Among 13 crystals of space group Pmm2 that contain nitrogen, I looked for one with a density of states near the Fermi level of 0.435 states/eV per atom to within 0.010 states/eV per atom. The calculations were done with r2SCAN in VASP, one candidate at a time. Here is the volume per atom of each candidate, as known from earlier calculations:

```
candidate,volume per atom (Å³)
In4SbAs2N,26.108
Nb3MoN4,10.661
AlGa3SbN3,15.818
VMoN2,9.341
AlGaSbN,18.541
HfNb2VN4,10.360
AlAsPN,15.614
Zr2HfAlN4,11.136
AlGaAsN,16.061
Zr2TaNbN4,11.299
Ti2CN,10.257
Nb3MoCN3,10.758
AlGaBiN,19.494
```

Earlier results for crystals of space group Pmm2 that contain nitrogen show that those with a larger volume per atom mostly have a lower density of states near the Fermi level, so I used that to guide the choice. Starting with Nb3MoN4, the result was 0.256 states/eV per atom. The result lies below the target. The next candidate was VMoN2, with a smaller volume per atom of 9.341 Å³, and it gave 0.469 states/eV per atom. The linear estimate from the last two results is a volume per atom of about 9.552 Å³. The remaining candidate nearest to that is Ti2CN, at 10.257 Å³, and it gave 0.646 states/eV per atom. The result for Ti2CN did not follow the rule of thumb and moved away from the target. The volume per atom is clearly not the only thing that matters, so I kept going. Since the result is above the target, I moved to a larger volume per atom and took HfNb2VN4 (10.360 Å³), which gave 0.435 states/eV per atom. That matches the target of 0.435 states/eV per atom within the tolerance, so this is the crystal I was looking for. It took four runs to find it.